**Finding the pressure at which Ta2SiGe (Pmmm) reaches a target density**

This section determines which pressure brings the density of Ta2SiGe (Pmmm) to 11.842 g/cm³ within 0.020 g/cm³, using MACE-MPA-0 in MACE 0.3.16. Calculations are available only at 0, 1.5, 3 and 6 GPa.

The search starts at 0 GPa, where the result is 11.754 g/cm³. It is known that pressure raises the density. Given a result that is too low, the search continued with 3 GPa, which gave 11.923 g/cm³. From a linear estimate through the last two points, the target lies at about 1.6 GPa. The next run therefore uses 1.5 GPa and gives 11.840 g/cm³. The value falls within the tolerance, which ends the search after three runs.